Calculations with PBE in CP2K are used to determine the pressure at which the mean nearest-neighbour distance of MgO (rock salt) equals 2.1332 Å, within 0.0010 Å. Runs can be performed at 0, 1.5, 3 and 4.5 GPa, and at no other setting.

At 0 GPa, the first run yields 2.1473 Å. It is known that pressure usually brings the atoms closer together. As the value was too high, the search moved to 3 GPa, and the result was 2.1331 Å. This meets the target: at 3 GPa, the value is 2.1331 Å, found after two runs.